Which strain along [010] under uniaxial stress brings the density of TiTaWN3 (Cm) to 12.27 g/cm³? We accept results within 0.01 g/cm³. Each run is done with GPAW at the PBE level. Runs can be done at -0.5, 0, +0.5 and +1 % and nowhere else. Any answer has to come from one of these settings.

We start at 0 %. The result is 12.23 g/cm³. The last result is too low. The relevant physics is that stretching a crystal usually lowers its density. -0.5 % lies on the side this suggests. Its result is 12.27 g/cm³. The result falls within the tolerance. The search is done, with two runs in total.